We search for the biaxial strain in the (010) plane that brings the in-plane stress of WMo3Te8 (Pmm2) to 2.3 GPa within 0.2 GPa, using rev-vdW-DF2 in VASP. Runs are available at -1.6, -0.8, +0.8 and +1.6 % and at no other setting.

The search begins at +0.8 %, which gives 1.2 GPa. It is known that more stretching needs more tensile stress. As the present result is too low, the search continues with +1.6 % and finds 2.3 GPa. This falls inside the tolerance, and no further run is needed.